The task is to find the strain along [001] under uniaxial stress that brings the transverse strain of Sr2TiNbO6 (P4/mmm) to -0.23 %, within 0.04 %. Calculations with PBE in the unnamed plane-wave code answer it. At present the workflow accepts just the settings -2, -1, +1 and +2 %.

The first run, at -1 %, gives 0.21 %.

The current value is too high, and a crystal that is stretched in one direction usually shrinks across it. The next run therefore uses +1 % and returns -0.21 %.

This lies within the tolerance, and the search closes after two runs.